The density of LaMnCo (Imma) as a function of biaxial strain in the (001) plane: work so far

We want to find the biaxial strain in the (001) plane at which the density of LaMnCo (Imma) comes to 8.26 g/cm³, to within 0.02 g/cm³, using PBE calculations in VASP. The available settings are -3, -1.5, 0, +1.5 and +3 %, and any answer must come from this list.

Our first calculation was done at 0 %. It gives 8.06 g/cm³. Our current value was too low. Physics helps here: stretching a crystal usually lowers its density. That fixes the side of the next setting, −3 %, and the run there gave 8.25 g/cm³. That meets the target of 8.26 g/cm³ within the tolerance, which ends the search after two runs.